The task is to pick, from 12 crystals of space group P4/mmm, a crystal with a density of 8.538 g/cm³ within 0.300 g/cm³. We calculate the density with r2SCAN+SOC in the unnamed plane-wave code, one candidate at a time.

The following table gives the known mean atomic mass for every candidate.

| candidate | mean atomic mass (u) |
|---|---|
| CdPtTeSe | 128.5 |
| Ti2CuMo | 63.8 |
| Ti2GaMo | 65.4 |
| Ti3Cu2W | 75.8 |
| W5Mo3 | 150.9 |
| CuAu | 130.3 |
| LiBi | 108.0 |
| PbBi | 208.1 |
| TaVC2 | 64.0 |
| La2CuAu | 134.6 |
| V5Mo3 | 67.8 |
| YInF6 | 39.7 |

Earlier results for crystals of space group P4/mmm show that those with a higher mean atomic mass mostly have a higher density. This guides the choice of the next candidate. The search opens with CuAu, whose density is 14.981 g/cm³. Since the result is too high, we move to Ti2CuMo, whose mean atomic mass of 63.8 u is lower. Its result is 7.030 g/cm³. Joining the two most recent results by a straight line, the target should lie at a mean atomic mass of roughly 76.4 u. We therefore try Ti3Cu2W (75.8 u) and obtain 8.444 g/cm³. That settles the search: this crystal is the one that was looked for.